Among 14 crystals that contain strontium, the one with a formation energy of -1.1400 eV/atom is to be found, to within 0.1000 eV/atom. The candidates are calculated one at a time in the unnamed plane-wave code with r2SCAN. For each candidate, the mean nearest-neighbour distance has been calculated before. The values are as follows.

<table>
<tr><th>candidate</th><th>structure</th><th>mean nearest-neighbour distance (Å)</th></tr>
<tr><td>Cs3Sr2PbCl9</td><td>P-3m1</td><td>3.064</td></tr>
<tr><td>SrZn3Ga</td><td>I4mm</td><td>2.721</td></tr>
<tr><td>SrZrSnPbO6</td><td>F-43m</td><td>2.215</td></tr>
<tr><td>Sr2WMoO6</td><td>Fm-3m</td><td>2.134</td></tr>
<tr><td>SrPtSb</td><td>P-6m2</td><td>2.898</td></tr>
<tr><td>SrCaTi2O6</td><td>I-42m</td><td>2.066</td></tr>
<tr><td>BaSrO4</td><td>P4/mmm</td><td>1.870</td></tr>
<tr><td>BaSrZrNbO6</td><td>F-43m</td><td>2.209</td></tr>
<tr><td>Ba2Sr2P2O</td><td>I4/mmm</td><td>2.812</td></tr>
<tr><td>Sr2TiSnO6</td><td>P4/mmm</td><td>2.127</td></tr>
<tr><td>SrCaNb2O6</td><td>Fm-3m</td><td>2.175</td></tr>
<tr><td>SrWS4</td><td>I4_1/a</td><td>2.346</td></tr>
<tr><td>SrGa2</td><td>P6/mmm</td><td>2.812</td></tr>
<tr><td>BaSr3Zr2Sn2O12</td><td>I4mm</td><td>2.213</td></tr>
</table>

For crystals that contain strontium, the mean nearest-neighbour distance and the formation energy have mostly risen together in earlier results: a larger mean nearest-neighbour distance went with a higher formation energy. The next candidate is chosen on this basis. First, SrZrSnPbO6 is calculated, and a value of -2.5773 eV/atom is found. The result lies below the target. For this reason SrZn3Ga is taken next, as its mean nearest-neighbour distance is larger (2.721 Å). A value of -0.3304 eV/atom is obtained. The result lies above the target. For this reason SrWS4 is taken next, as its mean nearest-neighbour distance is smaller (2.346 Å). A value of -1.1799 eV/atom is obtained. Since the result is close enough to the target, -1.1400 eV/atom, this crystal is taken as the answer.